This search asks which of 11 crystals of space group Cm that contain tellurium has a minimum direct gap of 0.939 eV, within 0.050 eV. We calculate the minimum direct gap with PBE+D3(BJ) in VASP, one candidate at a time. Each candidate already has a volume per atom from earlier calculations. The table collects these values.

```
candidate     volume per atom (Å³)
W2MoTeS5                    18.637
Bi4TeSe4O                   28.224
WMoTe4                      24.361
In4Te2SeS                   31.535
Sc2Sb2Te3Se3                27.505
Bi3SbTe6                    33.107
Mo2TeSeS2                   19.319
GaInTeSe                    29.636
W4TeS7                      18.457
Al4Te2SeS                   26.686
Ga4Te2SeS                   26.418
```

Earlier results for crystals of space group Cm that contain tellurium show that those with a larger volume per atom mostly have a smaller minimum direct gap. This guides the choice among the candidates.

For Bi3SbTe6, the first candidate, the calculation yields 0.156 eV.

The result falls short of the target. We pick WMoTe4, with a smaller volume per atom of 24.361 Å³, and obtain 0.960 eV.

This crystal reaches the target of 0.939 eV within the tolerance, and the search stops.